## Candidates among crystals of space group R-3m that contain oxygen for a required elastic constant C44

Which of 12 crystals of space group R-3m that contain oxygen has an elastic constant C44 of 20.16 GPa, within 5.00 GPa? The elastic constant C44 is calculated with PBEsol in VASP, one candidate at a time.

For each candidate, the volume per atom from earlier calculations is given in the table below.

| candidate | volume per atom (Å³) |
|---|---|
| CaZn3O4 | 10.597 |
| NaCu3O2 | 14.303 |
| Ba2CuIO2 | 26.831 |
| Ca2MgP2O8 | 10.889 |
| Na7AgO4 | 20.188 |
| LiCu3O2 | 12.437 |
| KCu3O2 | 16.294 |
| Zr2CO | 12.352 |
| CoPdO2 | 10.073 |
| ScInCu2O4 | 13.133 |
| Ba2AuClO2 | 25.151 |
| ZrHfO4 | 10.692 |

For crystals of space group R-3m that contain oxygen, a lower elastic constant C44 has mostly been found together with a larger volume per atom in earlier results, and candidates are chosen on this basis.

For Ba2CuIO2, the first candidate, an elastic constant C44 of 13.75 GPa is calculated.

As the value lies below the target, Ba2AuClO2 is selected, having a smaller volume per atom of 25.151 Å³. It gives 11.64 GPa.

For Ba2AuClO2, the rule of thumb fails, as the result departs from the target. Other factors besides the volume per atom must play a part, and the search proceeds. As the value lies below the target, Na7AgO4 is selected, having a smaller volume per atom of 20.188 Å³. It gives 1.37 GPa.

The result for Na7AgO4 moved away from the target, contrary to the rule of thumb, so the volume per atom is evidently not the only factor. The search is continued. Since the result is too low, a smaller volume per atom is required. The candidate KCu3O2 (16.294 Å³) gives 4.65 GPa.

Since the result is too low, a smaller volume per atom is required. The candidate NaCu3O2 (14.303 Å³) gives 5.89 GPa.

The value falls short of the target. Next, ScInCu2O4 is chosen for its smaller volume per atom (13.133 Å³), and 18.50 GPa is obtained.

ScInCu2O4 meets the target with 18.50 GPa, after six runs.